The biaxial strain in the (0001) plane is varied until the calculated maximum zone-centre phonon frequency without LO shift of InSe (P-6m2) comes within 0.8 cm⁻¹ of 217.0 cm⁻¹. All runs use PBE+D3(BJ) in GPAW 26.7.0. The admissible settings for a run are limited to -2, -1, 0, +1 and +2 %.

At -1 %, the first run yields 228.7 cm⁻¹. Since the value is too high and its dependence on the setting is not yet known, a further run is made at 0 %. It gives 224.9 cm⁻¹. A straight line through the last two runs reaches the target at about +2.1 %. The nearest available setting, +2 %, gives 216.6 cm⁻¹. This satisfies the tolerance. In total the search comprised three runs.